**Matching a desired defect formation energy within a set of point defects in crystals that contain aluminium**

Among 8 point defects in crystals that contain aluminium, one with a defect formation energy of 9.29 eV (tolerance 0.30 eV) is sought. Candidates are calculated one after the other with r2SCAN in VASP.

For each candidate, the maximum shift of a host atom is already known from previous calculations. The values are:

| candidate | crystal structure | defect | max. shift of a host atom (Å) |
|---|---|---|---|
| ScAl2N3 | Cm | Al-on-Sc antisite (site 2 of 2), cell of 36 atoms | 0.21 |
| NbAlCuRu | Pmmm | Ru vacancy, cell of 31 atoms | 0.15 |
| TaNb2Al12Mo | Pmmm | Al vacancy (site 6 of 6), cell of 31 atoms | 0.13 |
| AlGaO3 | R32 | Ga vacancy, cell of 39 atoms | 0.37 |
| Al2PN | R3m | P-on-Al antisite (4-fold site), cell of 28 atoms | 0.20 |
| Al3NiRh2 | P-3m1 | Al vacancy (8-fold site), cell of 35 atoms | 0.04 |
| Al6P5N | P31m | Al vacancy (site 1 of 3), cell of 35 atoms | 0.37 |
| Al5InN6 | R3 | Al vacancy (site 1 of 3), cell of 23 atoms | 0.36 |

For point defects in crystals that contain aluminium, previous results indicate that the defect formation energy is mostly higher where the maximum shift of a host atom is larger. This trend is used to choose candidates.

A first calculation, for the Ru vacancy in NbAlCuRu, yields 1.91 eV. The result lies below the target. We therefore move to a larger maximum shift of a host atom and calculate the Ga vacancy in AlGaO3 (0.37 Å), which yields 9.34 eV. Since this is within the tolerance of the target, no further crystals need to be examined.